The aim is to find, among 12 crystals that contain fluorine, one with an entropy at 298 K of 24.40 J/(K·mol of atoms), within 0.60 J/(K·mol of atoms). Candidates are calculated one after the other with PET-OMAD-S in UPET 0.3.1. Each candidate has a mean nearest-neighbour distance from earlier calculations. These are listed below.

| candidate | structure | mean nearest-neighbour distance (Å) |
|---|---|---|
| SrBrF | P4/nmm | 2.7244 |
| CsCdF3 | cubic perovskite | 2.4171 |
| K2HF | P4/mmm | 2.6997 |
| LuOF | R-3m | 2.2613 |
| K4HF3 | Pm-3m | 2.6779 |
| Ba3PbF8 | Pm-3m | 2.6083 |
| ZnPdF6 | R-3 | 1.9367 |
| PbF2 | fluorite | 2.5544 |
| AlInF6 | R-3 | 1.8482 |
| LiF | rock salt | 2.0013 |
| Rb2NaRhF6 | Fm-3m | 2.2142 |
| LaOF | R-3m | 2.4633 |

Earlier results for crystals that contain fluorine show that those with a larger mean nearest-neighbour distance mostly have a higher entropy at 298 K. This guides the choice of candidates.

For ZnPdF6, the first candidate, the entropy at 298 K is 23.65 J/(K·mol of atoms). The value is too low. The candidate LiF has a larger mean nearest-neighbour distance, 2.0013 Å, and its result is 18.08 J/(K·mol of atoms). The result for LiF moved away from the target, against the rule of thumb. The mean nearest-neighbour distance alone does not decide the outcome. The search continues. Since the value is below the target, the search moves to a larger mean nearest-neighbour distance. LuOF, at 2.2613 Å, yields 24.57 J/(K·mol of atoms). With this result inside the tolerance, the crystal is identified and the search is complete after three runs.